# Determination of the pressure at which In3BP4 (P-43m) attains a specified volume per atom

Calculations with PBEsol, carried out in VASP 6.6.1, were used to determine the pressure at which the volume per atom of In3BP4 (P-43m) equals 20.69 Å³ within 0.02 Å³. Results exist for the settings 0, 0.5, 1, 1.5 and 2 GPa only. Intermediate settings were not computed.

The search begins at 0 GPa, where the result is 21.17 Å³. As pressure lowers the volume per atom, and the value obtained so far was too high, the search continued with 0.5 GPa. The result was 21.05 Å³. From the last two points, a linear estimate puts the target at roughly 2.00 GPa. The nearest setting is 2 GPa, where the result is 20.69 Å³. This is within the tolerance, and the search ends here.